# Screening crystals that contain germanium for a target minimum direct gap

This section describes a search among 10 crystals that contain germanium for one whose minimum direct gap equals 5.43 eV, within 0.20 eV. Each candidate is calculated individually with LAK in VASP. Prior to these calculations, all structures were relaxed with PBEsol.

The known values of mean atomic mass for the candidates are given below.

| candidate | structure | mean atomic mass (u) |
|---|---|---|
| Ge2SiN4 | Pm | 33 |
| GeO2 | P3_121 | 35 |
| Si9Ge | Cm | 33 |
| Si3GeO8 | C2 | 24 |
| HfSiGe2 | R3m | 88 |
| SiGeO4 | I4_1md | 27 |
| Rb2Ge2I3Br3 | Cm | 94 |
| CaLi2GeO4 | I-42m | 24 |
| BaGe2PbO6 | P4/mmm | 59 |
| Ca2GeO4 | P6_3mc | 31 |

Earlier results for crystals that contain germanium show that those with a higher mean atomic mass mostly have a smaller minimum direct gap. This relation is used to guide the choice of candidates. The search begins with BaGe2PbO6. Its minimum direct gap is calculated to be 0.50 eV. This is too low, so a crystal with a lower mean atomic mass is chosen next: Si3GeO8, with a mean atomic mass of 24 u. It gives 5.40 eV. With this result the search is complete after two runs. The crystal matches 5.43 eV within the tolerance.